Finding the pressure at which SnO (Cmc2_1) reaches a given volume per atom

Which pressure gives SnO (Cmc2_1) a volume per atom of 17.51 Å³, to within 0.05 Å³? Calculations with PBE+D3(BJ) in VASP are used to find out. Consider only 0, 0.5, 1 and 2 GPa, since runs at any other setting are not possible here.

The first run, at 1 GPa, gives 16.93 Å³.

With the value too low, the next setting is chosen on the side indicated by the fact that pressure lowers the volume per atom. This is 0 GPa, and the result is 17.51 Å³.

This lies within the tolerance, and the search ends.